The task is to find which of 16 crystals that contain nickel has a longitudinal speed of sound of 5.782 km/s, within 0.100 km/s. The longitudinal speed of sound is calculated for one candidate at a time, with PET-OMat-S in UPET. Known values of the mean atomic mass for the candidates are these.

| candidate | structure | mean atomic mass (u) |
|---|---|---|
| Mn2Ni9Pt | P4/mmm | 69.43 |
| ZnNiSb2 | P-3m1 | 91.90 |
| TiNiGePb | Pmn2_1 | 96.60 |
| Mn2Ni | I4/mmm | 56.19 |
| Ni6Si2C | P-62m | 46.70 |
| Ni5Ir3 | Cmm2 | 108.77 |
| Fe2Ni2Ru | I4mm | 66.03 |
| Fe5Ni4Pt | P4/mmm | 70.91 |
| CoNiB | Fmmm | 42.81 |
| Al2Ni2Ag | R-3m | 55.84 |
| Fe3Ni5Pt2 | C2/m | 85.12 |
| Ni3Pd | I4/mmm | 70.62 |
| CdNiTe2 | R-3m | 106.58 |
| TaAl3Ni2 | P4/mmm | 63.21 |
| CoNi2Pt3 | P4/mmm | 126.93 |
| CrFeNiPt | P4mm | 90.40 |

Earlier results for crystals that contain nickel show a trend. Those with a higher mean atomic mass mostly have a lower longitudinal speed of sound. This guides the choice. The rule applies only to crystals that contain nickel.

1. First candidate: CdNiTe2. The calculation gives 3.349 km/s.
2. This lies below the target. The search moves to a lower mean atomic mass. The candidate is CoNiB (42.81 u), and it gives 7.042 km/s.
3. Linear estimate: the target lies at a mean atomic mass of about 64.57 u. Among those left, TaAl3Ni2 is closest, with 63.21 u. It gives 5.786 km/s.

This is the crystal sought. The search is complete.